Which of 9 crystals that contain nickel has a density of states near the Fermi level of 0.630 states/eV per atom, within 0.050 states/eV per atom? The density of states near the Fermi level is calculated with LDA in SIESTA for one candidate at a time.

For each candidate, the mean nearest-neighbour distance is already available from earlier calculations. Values are listed below.

```
candidate    structure  mean nearest-neighbour distance (Å)
NiCu7             C2/m                               2.4650
FeNi              Pmm2                               2.4266
Al4NiPtRu2        R-3m                               2.4947
TiNi         CsCl type                               2.5452
NiRh2             Immm                               2.5545
CoNiSi2           P2_1                               2.3049
NiIrSi2         Pmn2_1                               2.3291
Zr2Ni           I4/mcm                               2.6509
NiPd3       Cu3Au type                               2.6551
```

The choice relies on earlier results for crystals that contain nickel: where the mean nearest-neighbour distance is larger, the density of states near the Fermi level is mostly higher.

Candidate 1, NiRh2: density of states near the Fermi level 1.650 states/eV per atom.

Above target. NiIrSi2, whose mean nearest-neighbour distance is smaller at 2.3291 Å, gives 0.175 states/eV per atom.

The last two results, joined by a straight line, place the target near a mean nearest-neighbour distance of 2.3986 Å. FeNi, with 2.4266 Å, is closest of those left. Result: 1.068 states/eV per atom.

In total, three runs were made. The wanted mean nearest-neighbour distance was expected between 2.3291 Å and 2.4266 Å, judging by the results and the rule that directed the search. The untried candidates all lie outside this range. The closest result belongs to FeNi: 1.068 states/eV per atom.